**Screening films that contain scandium by minimum direct gap**

To find which of 9 films that contain scandium reaches a minimum direct gap of 1.860 eV (within 0.100 eV), I calculated candidates one after the other using PBEsol in Quantum ESPRESSO.

Here is the mean nearest-neighbour distance for each candidate, taken from earlier calculations:

```
candidate         crystal structure    film  mean nearest-neighbour distance (Å)
Y2ScInN4(11-20)                 R3m   8.4 Å                                 2.21
ScPO4(110)                 I4_1/amd   9.3 Å                                 1.64
Sc5InN6(100)                   C2/m  14.3 Å                                 2.16
LaScO3(10-10)              P6_3/mmc   9.7 Å                                 2.10
ScAlCu2O4(010)                 C2/m   4.5 Å                                 1.84
Sc3AlN4(010)                 P2_1/m   6.2 Å                                 1.99
Sc2GeTe2Se2(100)               Imm2  14.0 Å                                 2.66
ScGaO3(10-10)              P6_3/mmc  11.4 Å                                 1.97
ScAuO2(10-10)              P6_3/mmc  11.2 Å                                 2.03
```

Earlier results for films that contain scandium show that those with a larger mean nearest-neighbour distance mostly have a smaller minimum direct gap, so I used that to guide the choice.

1. Starting with Y2ScInN4(11-20), I got a minimum direct gap of 0.811 eV.
2. With the result too low, ScGaO3(10-10) came next because of its smaller mean nearest-neighbour distance (1.97 Å). It gave 1.909 eV.

Since this is within the tolerance, this crystal is the answer, found after two runs.